The aim is to find the pressure at which CsBi2 (cubic Laves) has a density of 8.40 g/cm³, within 0.04 g/cm³. The density is calculated with PBEsol in the unnamed plane-wave code. The settings at which a run can be performed are -1, 0, 0.3, 0.7, 1.5, 3, 5, 7.5 and 10 GPa, and no intermediate values are available.

The first run, at 0 GPa, gives 8.20 g/cm³. The current value is too low. Since pressure raises the density, the next run moves to 0.3 GPa, which gives 8.28 g/cm³.

A straight line through the last two runs reaches the target at about 0.75 GPa. The nearest available setting is 0.7 GPa, which gives 8.38 g/cm³. With this result inside the tolerance of the target, the search is complete.